The task is to find the biaxial strain in the (0001) plane at which La2CdMoO6 (R-3) has a mean nearest-neighbour distance of 2.0878 Å. A result within 0.0010 Å counts. We use PBEsol in Quantum ESPRESSO 7.5. The available settings are -3, -2, -1 and 0 %. No values in between can be computed here.

Run one, at 0 %, gives 2.1042 Å. Physics tells us that stretching a crystal usually moves its atoms apart. The value is too high, so we step to -2 %. The result is 2.0873 Å. This is close enough. At -2 % we get 2.0873 Å, which meets the target. We needed two runs. If we interpolate between runs, the exact value of 2.0878 Å falls at about -1.94 %.